**Determining the pressure that yields a target lattice parameter a in La2ScAlO6 (P4/mmm)**

At which pressure does the lattice parameter a of La2ScAlO6 (P4/mmm) come to 3.8992 Å, within a tolerance of 0.0030 Å? Calculations with r2SCAN, carried out in VASP, are used to answer this. Runs were possible at 0, 2, 4 and 8 GPa only, and the discussion below is confined to these settings.

The search begins at 0 GPa, where the result is 3.9495 Å.

At 2 GPa, the calculation gives 3.9356 Å. This setting was selected because the preceding value was too high and because pressure usually shortens the lattice parameters.

A linear estimate based on the last two runs places the target near 7.2 GPa. The closest setting that can be used is 8 GPa, and there the result is 3.8974 Å.

The deviation from the target is within the tolerance. The search is accordingly complete after three runs.